**The lattice parameter c of GeSnS4 (I-4) as a function of share of S replaced by Se**

Our task is to find the share of S replaced by Se that brings the lattice parameter c of GeSnS4 (I-4) to 9.926 Å, within 0.030 Å. Each trial is a calculation with PBEsol, run in GPAW 26.7.0. Not every setting can be computed. The runs are limited to 0, 25, 50, 75 and 100 %.

The first run, at 0 %, gives 9.419 Å. The opening run, at one extreme of the settings, fell short of the target. Because of this, only settings on one side are left. We try 25 % next and obtain 9.584 Å. A straight line through the last two runs reaches the target at about 77 %. The nearest available setting is 75 %, which gives 9.930 Å. The result lies within the tolerance, so no further runs are needed.